Calculations with LDA in CP2K are carried out at several values of the pressure until the lattice parameter a of MoTeS (R3m) lies within 0.002 Å of 3.305 Å. Results can be obtained at 0, 1, 2 and 4 GPa and at no other setting.

The search begins at 0 GPa, which gives 3.323 Å. Given that pressure usually shortens the lattice parameters, a value that is too high points towards 1 GPa. The run at that setting gives 3.314 Å. From the last two runs, a linear estimate puts the target at about 2.0 GPa. At 2 GPa, the nearest setting to this, the result is 3.305 Å. This falls within the tolerance of the target, so the search ends.

The complete sequence of runs is tabulated below.

```
pressure (GPa)	a (Å)
0	3.323
1	3.314
2	3.305
```